Worked example: which of the crystals of space group Fmm2 has the wanted density

Our target is a density of 2.997 g/cm³, with a tolerance of 0.200 g/cm³. The candidates are 9 crystals of space group Fmm2. We compute their densities one by one with SevenNet-l3i5 in SevenNet. The table below gives the known mean atomic mass of every candidate.

```
candidate     mean atomic mass (u)
ZnCu2GeSe2S2                    61
ZnAu2GeSe2S2                    94
Ga2In2Te3Se                    104
W3Si5Ge                         85
Cs2SiCl3F3                      51
ZnAg2GeSe2S2                    72
FePd3B2                         66
Ga3InSb2P2                      79
Fe2SnPb3                       142
```

For crystals of space group Fmm2, earlier results link the mean atomic mass to the density. A higher mean atomic mass mostly comes with a higher density. The search follows this trend.

Step 1: calculate ZnAg2GeSe2S2. The result is 5.005 g/cm³.

This is too high. So we choose a crystal with a lower mean atomic mass: Cs2SiCl3F3, with 51 u. It gives 3.082 g/cm³.

This lies within the tolerance. The search therefore stops at this crystal.